Of 13 crystals of space group P6/mmm that contain oxygen, which reaches a volume per atom of 9.4 Å³ (tolerance 0.5 Å³)? Each candidate is calculated in turn with PBE in the unnamed code.

The mean atomic mass is already known for each candidate:

| candidate | mean atomic mass (u) |
|---|---|
| FeO2 | 29.28 |
| Be2SO3 | 16.35 |
| Ge2TeO3 | 53.48 |
| BaTiO2 | 54.30 |
| Sn2TeO2 | 79.40 |
| Zn2GaO2 | 46.50 |
| BiO5 | 48.16 |
| Nb5O | 80.09 |
| Zr2CrO3 | 47.07 |
| AlO2 | 19.66 |
| Ba2Hf2O | 129.53 |
| NaNb2O5 | 36.10 |
| TaO5 | 43.49 |

Earlier results for crystals of space group P6/mmm that contain oxygen show that a higher mean atomic mass mostly goes with a larger volume per atom. This guides the choice of the next candidate.

1. The first candidate, TaO5, gives 15.6 Å³.
2. A lower mean atomic mass should lower the result. Candidate Be2SO3 (16.35 u) gives 8.2 Å³.
3. Linear estimate from the last two results: mean atomic mass about 20.75 u. Closest remaining candidate AlO2 (19.66 u) gives 9.2 Å³.

That matches the target within tolerance. The search ends with this crystal.